The uniaxial stress of Ga2InSbAs2 (P3m1) depends on the strain along [1-100] under uniaxial stress. We look for the setting that gives 0.60 GPa, within 0.10 GPa. Each run uses MACE-MPA-0 in MACE 0.3.16. The runs exist for -2.4, -1.2, +1.2 and +2.4 %, and for no other settings.

Run one uses +2.4 % and yields 1.25 GPa. Here more stretching needs more tensile stress. Our result is too high, so -1.2 % is the sensible next step. It yields -0.59 GPa. The last two runs give a linear estimate of about +1.1 %. We choose +1.2 %, the closest setting, and find 0.61 GPa. The result is within the tolerance, so no further run is needed.

Here are all the runs in order.

| strain (%) | uniaxial stress (GPa) |
|---|---|
| 2.4 | 1.25 |
| -1.2 | -0.59 |
| 1.2 | 0.61 |